The task is to find, among 11 crystals of space group P3m1, one with a Fermi velocity of 3.031 ×10⁵ m/s, give or take 0.300 ×10⁵ m/s. Each candidate is calculated in turn with PBE in ABINIT. These calculations start from structures relaxed with PBEsol. Each candidate comes with a known mean atomic mass:

| candidate | mean atomic mass (u) |
|---|---|
| NbSiC2 | 36.25 |
| VSiC2 | 25.76 |
| TiNbCN | 41.70 |
| AlCuAg | 66.13 |
| ZrMoN | 67.06 |
| GeSnPb2 | 151.44 |
| GaBSbAs | 69.30 |
| TiTaCN | 63.71 |
| TaSiC2 | 58.26 |
| TiVCN | 31.21 |
| Si3C | 24.07 |

Earlier results for crystals of space group P3m1 show a pattern. Those with a higher mean atomic mass mostly have a higher Fermi velocity. That helps steer the search.

First up is TiNbCN, with a result of 2.451 ×10⁵ m/s. This is below the target. A candidate with a higher mean atomic mass should help, and TaSiC2 has one, at 58.26 u. Its result is 3.296 ×10⁵ m/s. This crystal matches 3.031 ×10⁵ m/s closely enough. The search is over.